Among 9 sulfur-doped crystals, the task is to find one with a change in volume per atom of 2.5 %, within 0.1 %. The change in volume per atom is calculated with MACE-MPA-0 in MACE 0.3.16, one candidate at a time. For each candidate, the distance to the site's neighbours has been calculated before. These values are collected in the table below.

```
candidate,crystal structure,defect,mean distance to neighbours (Å)
SrSiO3,C2/c,"S-doped, cell of 30 atoms",2.044
Zr3HfN4,Pm-3m,"S-doped, cell of 64 atoms",2.463
Ca3AsCl3,Pm-3m,"S-doped, cell of 28 atoms",2.723
Si5GeN8,I-4,"S-doped, cell of 28 atoms",2.137
LiTaO3,R3c,"S-doped, cell of 40 atoms",2.352
RuO2,P4_2/mnm,"S-doped, cell of 24 atoms",2.131
NbGaO4,C2/m,"S-doped, cell of 36 atoms",2.249
Al2SbAs,P-4m2,"S-doped, cell of 32 atoms",2.524
NbN,NiAs type,"S-doped, cell of 36 atoms",2.348
```

In earlier results for sulfur-doped crystals, the distance to the site's neighbours and the change in volume per atom mostly move in opposite directions, so that a larger distance to the site's neighbours tends to mean a smaller change in volume per atom. The candidates are picked with this in mind.

Starting with S-doped SrSiO3, the calculated change in volume per atom is 4.2 %. The result is above the target. We therefore move to a crystal with a larger distance to the site's neighbours, namely S-doped NbGaO4 (2.249 Å), which gives 2.7 %. From the last two results, a straight line reaches the target at a distance to the site's neighbours of roughly 2.276 Å. The remaining candidate closest to this is S-doped NbN, at 2.348 Å, and it gives 2.2 %. After three runs, the search ends without a match. The results so far, together with the rule that guided the search, place the wanted crystal at a distance to the site's neighbours between 2.249 Å and 2.348 Å. None of the remaining candidates falls in that range. The closest result was that of S-doped NbGaO4, at 2.7 %.